# Search over the biaxial strain in its plane for a specified effective hole mass in Al5InTe3Se3 (single layer)

For Al5InTe3Se3 (single layer), we look for the biaxial strain in its plane giving an effective hole mass of 2.06 mₑ, accepting results within 0.02 mₑ. The calculations use PBEsol in VASP 6.6.1. Runs are possible at 0, +1, +2 and +4 % and at no other setting.

The first run, at 0 %, gives 2.29 mₑ.

The first run used a setting at the end of the available range, and its result was too high. Only settings on one side therefore remain, and the next to try is +2 %, which gives 2.00 mₑ.

The runs at 0 % and +2 % fall on either side of the target. A run at +1 %, which lies between them, yields 2.11 mₑ.

No setting meets the tolerance. The target of 2.06 mₑ lies between the results for the neighbouring settings +1 % and +2 %, but neither is close enough. The nearer is +1 %, at 2.11 mₑ. A straight line between the two results reaches the target at about +1.5 %.